## Finding the pressure at which Ga3InSb4 (R3m) reached a chosen volume per atom

The aim of this part was to find the pressure at which the volume per atom of Ga3InSb4 (R3m) reached 30.335 Å³, within 0.200 Å³. To answer this, calculations were run with PET-OMat-S in UPET 0.3.1. Runs were possible only at the settings 0, 2, 4 and 8 GPa, so the calculations were limited to these values.

At 0 GPa, the first calculation gave 31.650 Å³. At this point the value was too high. From physics, pressure lowers the volume per atom. Following this, 4 GPa was run next and gave 29.202 Å³. A linear estimate based on the last two runs gave about 2.1 GPa. The run at the nearest available setting, 2 GPa, gave 30.293 Å³. This result was close enough to the target of 30.335 Å³, and the search was stopped after three runs.